The volume per atom of KLaBrN (R3m) should come to 24.781 Å³, within 0.050 Å³. The biaxial strain in the (11-20) plane that achieves this is sought with PBEsol in Quantum ESPRESSO 7.5. At -0.8, 0, +0.8 and +1.6 % a run is possible, and at no other setting.

Run one: 0 %, giving 24.652 Å³. Current value: too low. It is known that stretching a crystal usually gives it more volume. Accordingly, +1.6 % comes next and gives 25.154 Å³. The target lies between the results at 0 % and +1.6 %. So +0.8 %, between them, comes next. It gives 24.900 Å³. The search ends without a match. Between the neighbouring settings 0 % and +0.8 % the target of 24.781 Å³ is crossed, yet both results miss the tolerance. +0.8 % comes closest, at 24.900 Å³. Linear interpolation puts the target near +0.42 %.